### Volume per atom of SnO2 (P3_121) as a function of biaxial strain in the (10-10) plane

We determine, with PBE calculations in the unnamed plane-wave code, the biaxial strain in the (10-10) plane that brings the volume per atom of SnO2 (P3_121) to 18.624 Å³ within 0.010 Å³. Calculations are available only at -0.5, 0, +0.5 and +1 %.

A first calculation at 0 % gives 18.443 Å³.

The value so far is too low. Since stretching a crystal usually gives it more volume, the next setting is +0.5 %, which gives 18.544 Å³.

A straight line through the last two runs reaches the target at about +0.90 %. The nearest available setting is +1 %, which gives 18.627 Å³.

The target value 18.624 Å³ is reached within the tolerance, which ends the search.